Our goal: tune the biaxial strain in the (001) plane until the band gap of CdGeH2O4 (Pm) comes to 1.383 eV, to within 0.006 eV. Each run is a PBEsol calculation done in GPAW 26.7.0. The list of possible settings is short: -3, -2, -1 and 0 %. Nothing outside that list can be run.

A first run at -3 % gives 1.421 eV. Starting at the edge of the available settings gave a value above what we want. Nothing lies past that edge, so the search can only continue inward, with -2 %. That run gives 1.396 eV. We moved in the right direction but fell short. The next run is further on, at -1 %, and gives 1.367 eV. No setting hits the target here. The neighbours -2 % and -1 % bracket 1.383 eV, yet both miss by more than the tolerance. The nearest result comes from -2 %, at 1.396 eV, and a straight line between the two puts the crossing near -1.6 %.